Our goal: tune the biaxial strain in the (0001) plane until the volume per atom of Si2GeSn (P-6m2) comes to 24.671 Å³, to within 0.070 Å³. Each run is a PET-MAD-S 1.6 calculation done in UPET. The settings we can run are -1.2, 0, +1.2 and +2.4 %, and those are the only ones available to us.

Starting at 0 %, we get 24.246 Å³. The result is too low. It helps to recall that stretching a crystal usually gives it more volume. Following that, we try +1.2 %, which gives 24.694 Å³. That falls within the tolerance, so we are done.